Calculations with r2SCAN in the unnamed code are used to find the share of Co replaced by Ni at which the density of Hf3Co2Si3 (Cmcm) comes to 10.187 g/cm³, within 0.004 g/cm³. Runs are possible at 0, 25, 50, 75 and 100 %, and not at any setting in between.

A first run is made at 25 %. It gives 10.222 g/cm³.

This lies above the target. To see which way the value moves, a second run is made at 75 %, which gives 10.180 g/cm³.

Between 25 % and 75 % the value passes the target, so 50 % is tried next and gives 10.198 g/cm³.

Neither of the adjacent settings 50 % and 75 % gives a result within the tolerance, although the target of 10.187 g/cm³ lies between them. The nearer one is 75 %, with 10.180 g/cm³. If the result varied linearly between them, the target would be reached at about 65 %.

For reference, all of these runs are collected in the following table in the order they were carried out.

| share replaced (%) | density (g/cm³) |
|---|---|
| 25 | 10.222 |
| 75 | 10.180 |
| 50 | 10.198 |